The task: among 11 crystals of three elements, find a crystal with an effective electron mass of 0.27 mₑ, within 0.03 mₑ. VASP 6.6.1 with SCAN calculates one candidate after another. The crystal structures come from an earlier relaxation with r2SCAN. For each candidate, the minimum direct gap is already known from earlier calculations:

| candidate | structure | minimum direct gap (eV) |
|---|---|---|
| Zr3HfO8 | Amm2 | 4.762 |
| Al3BN4 | Cm | 4.092 |
| AlIn7P8 | P-42m | 1.253 |
| Al3In5N8 | C2/m | 1.703 |
| ZnHgS2 | Cm | 0.756 |
| Al4Sb3As | R3m | 0.726 |
| Hf3SnO8 | Amm2 | 3.642 |
| Ge2SnN4 | P2_1/m | 1.536 |
| Si3Ge3N8 | Pm | 3.822 |
| Ca4Nb2O9 | P-3m1 | 3.536 |
| HfGeO4 | P-4m2 | 1.688 |

Earlier results for crystals of three elements guide the search. In these crystals, the effective electron mass is mostly larger when the minimum direct gap is larger.

The search starts with AlIn7P8, whose effective electron mass comes out as 0.09 mₑ.

This is too low, so the next candidate has a larger minimum direct gap: HfGeO4, with 1.688 eV. It gives 0.28 mₑ.

That matches the target of 0.27 mₑ, and the search stops after two runs.